Screening crystals that contain zinc for volume per atom

Which of 12 crystals that contain zinc has a volume per atom of 14.7 Å³, within 0.4 Å³? Candidates are calculated one after another with PBEsol in VASP.

For every candidate the mean atomic mass is already available:

| candidate | structure | mean atomic mass (u) |
|---|---|---|
| Zn2SnSeS2 | Imm2 | 65.43 |
| Zn4OsN4 | P-43m | 56.42 |
| ZnSiAsP | P-4 | 49.84 |
| ZnCd | C2/m | 88.89 |
| La2HfZnO6 | Fm-3m | 61.77 |
| Zn4Se3S | P4/mmm | 66.31 |
| MgZnCd2Te2S2 | P1 | 79.23 |
| MgZn3O4 | R3m | 35.56 |
| Ca3ZnO4 | Pmm2 | 31.20 |
| Nb2ZnCdS7 | C2 | 53.46 |
| Zn2Be2SeS3 | P3m1 | 40.49 |
| ZnAl2GeO6 | P4/mmm | 28.80 |

In earlier results for crystals that contain zinc, crystals whose mean atomic mass is higher mostly had a larger volume per atom. The search follows this rule within the family.

1. A first calculation, for Zn2Be2SeS3, yields 17.4 Å³.
2. Too high a value calls for a lower mean atomic mass. The candidate Ca3ZnO4, with 31.20 u, is calculated next and gives 14.9 Å³.

The answer is Ca3ZnO4, whose result of 14.9 Å³ meets the target after two runs.